Problem: which of 15 crystals of space group I-42m has a mean nearest-neighbour distance of 2.4351 Å, within 0.0200 Å? The mean nearest-neighbour distance is calculated for one candidate at a time with r2SCAN in VASP 6.6.1.

We start from the mean atomic mass, which is known for all candidates:

```
candidate,mean atomic mass (u)
NiSi3P4,33.4
Mn2GaAgSe4,75.4
Al3InP4,40.0
ZrAl2PbO6,44.8
KHf2BiO6,70.1
Ga4AsP3,55.8
CoCu2GeTe4,96.1
HfZnCu2Se4,85.9
Mg2AlCuS4,33.4
Zr2InAgO6,50.1
ZnCu2GeS4,49.2
TiCdCu2Se4,75.4
AlInTl2Se4,108.3
Cu2HgBr4,92.5
SrCaNb2O6,41.0
```

Here we rely on earlier results for crystals of space group I-42m, in which a higher mean atomic mass mostly goes together with a larger mean nearest-neighbour distance.

For NiSi3P4, the first candidate, the result is 2.1946 Å.

Too low, then. Next is KHf2BiO6, whose mean atomic mass of 70.1 u is higher, and it yields 2.1762 Å.

Contrary to expectation, KHf2BiO6 takes us further from the target, a sign that mean atomic mass is not all that counts. We continue searching. To bring the value up, the next candidate has a higher mean atomic mass: AlInTl2Se4 (108.3 u). It returns 2.6734 Å.

Next, a linear estimate gives a mean atomic mass of about 90.0 u, and Cu2HgBr4, with 92.5 u, is the closest candidate left. It gives 2.4793 Å.

By a straight line through the two latest results, the target lies near a mean atomic mass of 88.9 u. Trying HfZnCu2Se4 (85.9 u) gives 2.4426 Å.

This is the crystal we were looking for, so the search ends.